Which of 10 crystals that contain nickel reaches a Debye temperature of 463.0 K? A deviation of up to 5.0 K is accepted. The candidates are calculated one after the other, using MACE-MPA-0 in MACE. The candidates and their known mean atomic masses are as follows.

| candidate | mean atomic mass (u) |
|---|---|
| MnCo2NiB4 (Pm) | 34 |
| NbNi2Si2 (I4/mmm) | 53 |
| NiPtGe (Pmmn) | 109 |
| MnAlNiSi (F-43m) | 42 |
| Mn2Ni4PdPt (Pmmm) | 81 |
| FeNi6Pt (Pmm2) | 75 |
| CoNi3Si3Ge (Pm) | 49 |
| TiAlNi2 (Heusler) | 48 |
| NiRuSi2 (Pmn2_1) | 54 |
| Ni2PtRu3Si3 (Amm2) | 78 |

Guide for the search: earlier results for crystals that contain nickel. In these, the Debye temperature is mostly lower where the mean atomic mass is higher. The first candidate is CoNi3Si3Ge. Its Debye temperature comes out as 479.2 K. The last result is too high. A crystal with a higher mean atomic mass is next. This is NbNi2Si2, with a mean atomic mass of 53 u. It gives 460.0 K. This crystal matches the target of 463.0 K. The search is complete after two runs.